Looking through crystals of space group R-3m for a given mean nearest-neighbour distance

The goal is a mean nearest-neighbour distance of 2.2021 Å, within 0.0500 Å, found among 12 crystals of space group R-3m. The mean nearest-neighbour distance of each candidate is calculated in turn with PBEsol in the unnamed code. The candidates and their known mean atomic mass are as follows.

```
candidate,mean atomic mass (u)
B,10.8
CuPd,85.0
KDyTe2,114.2
Pt4B,158.2
GdSiO,67.1
HfTi3O8,37.5
AgPd,107.1
CdSn3Se4,98.1
BaPb3,189.7
KLuTe2,117.3
NdSiO,62.8
AuPd,151.7
```

The choice is guided by earlier results for crystals of space group R-3m. There, crystals with a higher mean atomic mass mostly had a larger mean nearest-neighbour distance. Candidate one is B, which gives 1.7202 Å. The last result sits below the target. Next comes NdSiO, with its higher mean atomic mass of 62.8 u, and it gives 2.3236 Å. That is above the target. A crystal with a lower mean atomic mass should help, so HfTi3O8 (37.5 u) is next, giving 2.0442 Å. After three runs, nothing fits. Judging from the results and the search rule, the mean atomic mass we need should lie between 37.5 u and 62.8 u, and no candidate left to try has a value there. Nearest was NdSiO, with 2.3236 Å.